For CdTe (zinc blende), we search for the pressure that gives a band gap of 2.171 eV within 0.010 eV. The runs use TASK in VASP. Before these calculations, all structures had been relaxed with r2SCAN. Calculations are available only at 0, 1, 2, 3 and 4 GPa.

A first run at 3 GPa yields 2.114 eV. The result is too low. To find the direction, we run at 1 GPa and obtain 1.988 eV.

Drawing a straight line through the last two results points to about 3.9 GPa. At the nearest setting, 4 GPa, the result is 2.173 eV. The run at 4 GPa gives 2.173 eV and meets the target.